The density of Na2Bi2SO3 (Imm2) is to be brought to 5.48 g/cm³ (tolerance 0.02 g/cm³) by varying the pressure. Each run uses PBE in GPAW 26.7.0. Runs can be set up at 0, 1, 2 and 4 GPa. Intermediate settings are not possible.

First run at 4 GPa: 5.96 g/cm³. So far the value is too high. The next run uses 1 GPa, chosen because pressure raises the density. It gives 5.62 g/cm³. Straight-line estimate: −0.2 GPa. Next run at the nearest available setting, 0 GPa. Result 5.47 g/cm³. That meets the target 5.48 g/cm³ within tolerance. Search stopped after three runs.